The lattice parameter c of Al2GaP3 (Imm2) as a function of the share of P replaced by As

At which share of P replaced by As does the lattice parameter c of Al2GaP3 (Imm2) reach 5.7268 Å, within 0.0100 Å? We answer this with PBE calculations in the unnamed plane-wave code. The calculations are limited to a fixed set of settings, namely 0, 33.3, 66.7 and 100 %.

We start at 66.7 %, which gives 5.6535 Å. That falls short of the target, but with one point we cannot say which way to move. A run at 0 % gives 5.5054 Å. A linear estimate from the last two results puts the target near 100 %. We therefore run at 100 %, the closest available setting, and obtain 5.7308 Å. Since this lies within the tolerance, no further runs are needed.